Selecting among crystals of three elements by their mean nearest-neighbour distance

This page records a search among 13 crystals of three elements for a mean nearest-neighbour distance of 2.6588 Å (tolerance 0.0200 Å). Each candidate was calculated individually with MS2 as implemented in GPAW.

The table below lists the mean atomic mass of each candidate, which is already known.

| candidate | structure | mean atomic mass (u) |
|---|---|---|
| Ge4TeSe3 | R3m | 81.9 |
| Al3SbAs2 | I-4m2 | 58.8 |
| Na3Cl2F | I4/mmm | 26.5 |
| TaNiSi | half-Heusler | 89.2 |
| Li2GaAu | F-43m | 70.1 |
| SrPbO3 | cubic perovskite | 68.6 |
| AlSbP2 | P-4m2 | 52.7 |
| Al5GaAs6 | P31m | 54.5 |
| BAsO4 | I-4 | 25.0 |
| ScAgO2 | R-3m | 46.2 |
| Cu2TeSe | P-6m2 | 83.4 |
| CsPbI3 | cubic perovskite | 144.2 |
| BeSiAs2 | I-42d | 46.7 |

Within crystals of three elements, the mean atomic mass and the mean nearest-neighbour distance have mostly risen together in earlier results, those with a higher mean atomic mass having a larger mean nearest-neighbour distance. The next candidate is chosen accordingly. Starting with Al5GaAs6, the result is 2.4583 Å. The next candidate is Li2GaAu, selected for its higher mean atomic mass of 70.1 u, since the previous value was too low. Its result is 2.6646 Å. This is the crystal that was looked for, and the search concludes after two runs.